### Searching crystals that contain carbon for a given bulk modulus

Target: a bulk modulus of 38 GPa, within 8 GPa. Candidates: 10 crystals that contain carbon. Each is calculated in turn with PBE, using CP2K. Each candidate's volume per atom, as found in earlier calculations, is given in the table.

```
candidate	volume per atom (Å³)
HfTiCN (P4/mmm)	10.954
ZrSi2Ge2C (Imm2)	19.126
TaVC2 (P4/mmm)	10.211
Ta3P2C (R32)	14.503
InC (rock salt)	14.255
HfSiC2 (P3m1)	13.094
WC (zinc blende)	12.898
HfNbCN (P4/mmm)	11.422
Rb4PdPtC4 (C2/m)	27.468
Si2GeC (P-4m2)	15.328
```

Guide: among crystals that contain carbon, earlier results link a larger volume per atom with a lower bulk modulus in most cases.

For Ta3P2C, the first candidate, the bulk modulus is 221 GPa.

To lower the result, the next crystal has a larger volume per atom: Rb4PdPtC4, 27.468 Å³, giving 34 GPa.

That is the crystal we were looking for, found after two runs.